This section determines the biaxial strain in its plane that brings the band gap of Ge2SeS (single layer) to 2.00 eV, to within 0.03 eV, using HSE06@PBE as implemented in GPAW 26.7.0. All structures had first been relaxed using PBE, and these calculations start from the relaxed geometries. Calculations are available only at the settings -2.4, -1.2, 0, +1.2 and +2.4 %.

A first calculation at 0 % gives a value of 1.77 eV. A second point is needed, as the value is too low but one run cannot show which way to go. At -1.2 %, the result is 1.58 eV. A straight line through the last two runs reaches the target at about +1.5 %. The nearest available setting is +1.2 %, which gives 1.92 eV. Since the previous step was in the right direction but too short, the search goes further, to +2.4 %, where the result is 1.99 eV. This meets the target of 2.00 eV within the tolerance, and the search concludes after four runs.